Using PBEsol in VASP 6.6.1, the surface energy of 9 films that contain gallium is calculated one candidate at a time until one lies within 0.1 J/m² of 1.1 J/m².

For each candidate, the mean nearest-neighbour distance from earlier calculations is given in the table.

```
candidate           crystal structure    film  mean nearest-neighbour distance (Å)
Al2Ga3Sb3As2(010)                  Cm   8.4 Å                                 2.51
Ga3As2P(100)                     Imm2   3.9 Å                                 2.34
AlGa2In2As5(11-20)                R3m   8.3 Å                                 2.49
Al2GaSb3(010)                    Imm2  13.0 Å                                 2.66
Li3Al2GaO6(100)                  C2/m  13.0 Å                                 1.90
Sc2GaN3(110)                   I4/mmm   4.4 Å                                 2.11
Sc3Ga2N5(001)                    C2/m   4.9 Å                                 2.01
GaIn4As5(100)                     I-4   4.7 Å                                 2.60
GaP(11-20)                   wurtzite   9.6 Å                                 2.33
```

For films that contain gallium, earlier results indicate that the surface energy is mostly lower where the mean nearest-neighbour distance is larger. The choice of candidates follows this.

The search begins with GaP(11-20). Its surface energy is 0.8 J/m².

Below the target, the search moves to a smaller mean nearest-neighbour distance and takes Sc2GaN3(110) (2.11 Å). This gives 1.1 J/m².

The crystal matches the target value 1.1 J/m² within the tolerance, which ends the search.